Which of 13 crystals that contain platinum has a maximum zone-centre phonon frequency without LO shift of 120.6 cm⁻¹, within 20.0 cm⁻¹? To answer this, the maximum zone-centre phonon frequency without LO shift was calculated one candidate at a time using PBEsol in GPAW.

The following table gives the mean atomic mass of each candidate, which was known before the search.

```
candidate     structure  mean atomic mass (u)
Rb4PdPtC4         P-3m1                  69.1
YPtSb      half-Heusler                 135.2
LiCdPtSn          F-43m                 108.3
Nb3Pt             Pm-3n                 118.4
ZnPt             P4/mmm                 130.2
Pt3Se4S2           C2/m                 107.2
PtO            P4_2/mmc                 105.5
HfPt          CsCl type                 186.8
Fe3Pt        Cu3Au type                  90.7
NiPt2          fluorite                 149.6
Co3Pt        Cu3Au type                  93.0
Pt2SiGe            P4mm                 122.7
BaCdPt            P-6m2                 148.3
```

The choice of candidates was guided by earlier results for crystals that contain platinum, which show that those with a higher mean atomic mass mostly have a lower maximum zone-centre phonon frequency without LO shift.

I started with Co3Pt, and its maximum zone-centre phonon frequency without LO shift comes out as 224.1 cm⁻¹.

This is too high, so the next candidate should have a higher mean atomic mass: PtO, with a mean atomic mass of 105.5 u, which gives 628.8 cm⁻¹.

The value for PtO moved away from the target instead of toward it, so the mean atomic mass is not the whole story, and further candidates were tried. Because the last result is too high, YPtSb was taken next, as its mean atomic mass of 135.2 u is higher, and the calculation gives 185.7 cm⁻¹.

Drawing a straight line through the last two results, the target would be reached at a mean atomic mass of about 139.6 u, so the nearest remaining candidate, BaCdPt (148.3 u), was calculated next and gives 154.1 cm⁻¹.

A straight line through the last two results puts the target at a mean atomic mass of about 162.2 u. Of the remaining candidates, NiPt2 comes closest with 149.6 u, and it gives 275.8 cm⁻¹.

Contrary to the rule of thumb, the result for NiPt2 went away from the target, showing that the mean atomic mass is not all that counts, and so the search carries on. Since the result is too high, I chose a crystal with a higher mean atomic mass next, namely HfPt (186.8 u), and it gives 108.9 cm⁻¹.

This meets the target of 120.6 cm⁻¹ within the tolerance, so the search ends with this crystal after six runs.